We look for a crystal among 11 crystals that contain lanthanum whose bulk modulus is 208.66 GPa, to within 7.00 GPa. Candidates are calculated one by one with PET-OMAD-S in UPET. The table below lists the volume per atom of each candidate, taken from earlier calculations.

| candidate | volume per atom (Å³) |
|---|---|
| LaY3Pt4Bi4 (Cm) | 25.166 |
| LaRu2Si2 (I4/mmm) | 17.380 |
| CsK2La3S6 (C2/m) | 29.435 |
| LaRu3SiGe (P6_3/mmc) | 16.757 |
| LaRu3B2 (P6/mmm) | 13.345 |
| NaLiLa2Se4 (P4/mmm) | 26.777 |
| CaLi4LaGe4 (C2/m) | 19.766 |
| LaPb3 (Cu3Au type) | 29.504 |
| KLaS2 (R-3m) | 28.263 |
| La3Ge2N3O4 (Immm) | 12.591 |
| La4PTe3 (Pm-3m) | 31.152 |

We rely on a trend seen in earlier results for crystals that contain lanthanum. Those with a larger volume per atom mostly have a lower bulk modulus.

1. Starting with LaY3Pt4Bi4, we obtain 90.28 GPa.
2. The value lies below the target. The next candidate, LaRu3B2, has a smaller volume per atom of 13.345 Å³ and yields 211.96 GPa.

This crystal is the one the search was for. It took two runs to find it.